# Tuning the lattice parameter b of AlB3N4 (Pmm2) by varying the pressure

At which pressure does the lattice parameter b of AlB3N4 (Pmm2) come to 6.2432 Å, within 0.0200 Å? We answered this with LDA calculations in CP2K. Only 0, 0.5, 1 and 2 GPa are available as settings for the runs.

The first run, at 0 GPa, gives 6.3316 Å. It is known that pressure usually shortens the lattice parameters. The result so far was too high, so the next setting was 0.5 GPa. This gave 6.2358 Å. The target was 6.2432 Å, and this result is within the tolerance. The search ended after two runs. By interpolation, the value would be exactly 6.2432 Å at about 0.461 GPa.